Using PBE in VASP, we search for the share of Si replaced by Ga that gives TiWSi2 (P-6m2) a lattice parameter a of 2.9652 Å, within 0.0020 Å. At settings other than 0, 5.56, 12.5 and 25 %, no runs could be done.

The first run, at 25 %, gives 2.9282 Å. With the first run at the limit of the range and its value too low, only the settings on the far side were left to try. 5.56 % came next and gave 2.9560 Å.

The last step went the right way but not far enough, so the next run is at 0 %, further on. It gives 2.9660 Å. The difference from the target is within the tolerance, and the search was complete after three runs. By interpolation between the runs, exactly 2.9652 Å corresponds to about 0.44 %.